### Tuning the volume per atom of SrCaCd4Sb4 (P-3m1) by biaxial strain in the (0001) plane

Which biaxial strain in the (0001) plane brings the volume per atom of SrCaCd4Sb4 (P-3m1) to 28.432 Å³, within 0.040 Å³? PBEsol calculations in VASP are made at several settings to find out. The available settings are limited to -1, -0.5, 0, +0.5 and +1 %.

The search starts at 0 %, which gives 28.801 Å³. So far the value was too high. The next setting, −1 %, lies on the side indicated by the fact that stretching a crystal usually gives it more volume. Its result was 28.444 Å³. The value is close enough to the target, so no further run is needed. The search took two runs.